Here are 11 crystals with the zinc-blende structure. We want one whose density comes to 4.920 g/cm³, within 0.080 g/cm³. Candidates are calculated one after another with GFN1-xTB in tblite 0.8.0.

The following table lists the known mean atomic mass of each candidate:

| candidate | mean atomic mass (u) |
|---|---|
| GeC | 42.32 |
| AlAs | 50.95 |
| AgCl | 71.66 |
| AgI | 117.39 |
| InAs | 94.87 |
| CuCl | 49.50 |
| CuBr | 71.72 |
| SiGe | 50.36 |
| CuI | 95.22 |
| AgBr | 93.89 |
| SiC | 20.05 |

In earlier results for crystals with the zinc-blende structure, those with a higher mean atomic mass mostly had a higher density. This rule shapes which candidate comes next.

Starting with SiGe, we get 3.614 g/cm³.

This is below the target. A candidate with a higher mean atomic mass should help, and AgBr has one, at 93.89 u. Its result is 4.929 g/cm³.

That result is close enough to the target of 4.920 g/cm³. The search ends with this crystal.